**A search over the pressure for a target change in volume per atom in Li2TaNbO6 (R3)**

The question here is at which pressure the change in volume per atom of Li2TaNbO6 (R3) reaches -3.373 %, within 0.200 %. Calculations with MACE-MPA-0+D3(BJ) in MACE 0.3.16 answer it. Since the calculations can only be done at 1.5, 3, 4.5 and 6 GPa, the question really comes down to which of these settings gets closest.

A first run at 1.5 GPa gives -1.209 %. Starting at an extreme setting has a useful consequence here: the value was too high, so every remaining candidate lies on the same side. The next run used 4.5 GPa and returned -3.356 %. Since this is within the tolerance, the search is finished, with two runs in total.